# The pressure that gives Sn (bcc) a chosen volume per atom

This entry records a search for the pressure at which Sn (bcc) attains a volume per atom of 25.4 Å³ to within 0.1 Å³, using MACE-MPA-0 in MACE. For this question the available runs cover 0, 1.5, 3 and 4.5 GPa only.

The opening run is made at 3 GPa and comes out at 25.9 Å³. The value so far is too high, and since pressure lowers the volume per atom, the next setting to try is 4.5 GPa, which gives 25.4 Å³. The result lies within the allowed deviation from the target, so the search ends after two runs.